**Search among crystals of space group I-42d for a set density**

This memo tracks a search over 9 crystals of space group I-42d. Target density: 5.397 g/cm³, within 0.100 g/cm³. Runs use MACE-MPA-0 in MACE, one crystal at a time.

The search starts from the known mean atomic mass of each crystal, listed here.

<table>
<tr><th>candidate</th><th>mean atomic mass (u)</th></tr>
<tr><td>CaBeO2</td><td>20.27</td></tr>
<tr><td>RbPH2O4</td><td>22.81</td></tr>
<tr><td>CdSnAs2</td><td>95.24</td></tr>
<tr><td>LiCuH2</td><td>18.13</td></tr>
<tr><td>ZnBeO2</td><td>26.60</td></tr>
<tr><td>SiSn3</td><td>96.05</td></tr>
<tr><td>CdSnP2</td><td>73.27</td></tr>
<tr><td>GeS2</td><td>45.58</td></tr>
<tr><td>CdSnSb2</td><td>118.66</td></tr>
</table>

Earlier results on crystals of space group I-42d are used here. In that group, the density is mostly higher where the mean atomic mass is higher. First candidate: CaBeO2. Its density is 3.222 g/cm³. Too low, so we look for a higher mean atomic mass. CdSnAs2 has 95.24 u. It gives 5.384 g/cm³. This is the crystal in question, and the search is done.